Sought is the one among 11 crystals of space group I-4m2 that contain phosphorus whose band gap equals 0.40 eV within 0.05 eV. Each candidate is calculated in turn with PBEsol using FLEUR. Structural relaxation preceded the calculations and was done with PBE. Already available for all candidates is the mean atomic mass, listed here.

\begin{tabular}{lr}
\hline
candidate & mean atomic mass (u) \\
\hline
Al3P2N & 26.2 \\
K5SrCaP3 & 41.6 \\
In5As4P & 90.5 \\
AlIn2As2P & 72.9 \\
Al3As2P & 43.6 \\
Al5As2P3 & 37.8 \\
In3Sb2P & 103.2 \\
In3AsP2 & 80.2 \\
Ga3BiP2 & 80.0 \\
AlGa2As2P & 57.9 \\
In5As2P3 & 81.7 \\
\hline
\end{tabular}

Guiding the choice is a trend seen in earlier results for crystals of space group I-4m2 that contain phosphorus: a higher mean atomic mass mostly goes with a smaller band gap.

1. A first calculation, for In3Sb2P, yields a band gap of 0.00 eV.
2. The next candidate, In5As2P3, has a lower mean atomic mass (81.7 u), as the last result was too low. It gives 0.00 eV.
3. This is too low, so a crystal with a lower mean atomic mass comes next: AlGa2As2P, whose mean atomic mass is 57.9 u. It gives 1.00 eV.
4. A straight line through the last two results puts the target at a mean atomic mass of about 72.2 u. Of the candidates left, AlIn2As2P comes nearest (72.9 u), and it gives 0.36 eV.

Since the result falls within the tolerance of the target, this crystal is the answer and the search ends.